# Adjusting biaxial strain in the (0001) plane to bring Cd2PI (R3m) to a target mean nearest-neighbour distance

I want the biaxial strain in the (0001) plane at which Cd2PI (R3m) has a mean nearest-neighbour distance of 2.5934 Å, to within 0.0007 Å. The runs are PBE+D3 calculations in GPAW. Runs are possible at -1.5, -1, -0.5 and 0 % only, so I have to work with those points.

Starting point: 0 %, giving 2.6065 Å.

Stretching a crystal usually moves its atoms apart. With the current value too high, that points me to −0.5 %, and the run there gives 2.6021 Å.

From a straight line through the last two runs the target should lie at about −1.49 %. At −1.5 %, the closest I can use, I get 2.5933 Å.

This is close enough to 2.5934 Å, and the search ends.